### Tuning ZrNbCN (R3m) to a target work function by way of the thickness of a film with (11-20) faces

This search looks for the thickness of a film with (11-20) faces that brings the work function of ZrNbCN (R3m) to 3.48 eV, within 0.01 eV, using PBEsol in VASP 6.6.1. Calculations are available at 4.8, 6.4, 8 and 9.6 Å and at no other settings.

The first run, at 4.8 Å, gives 3.56 eV. 8 Å comes next, because the first run, made at an extreme setting, gave too high a value and left settings on one side only. Result: 3.29 eV. Target bracketed by 4.8 Å and 8 Å. Next run at 6.4 Å, between them: 3.48 eV. The search ends with this run, as the result lies within the tolerance.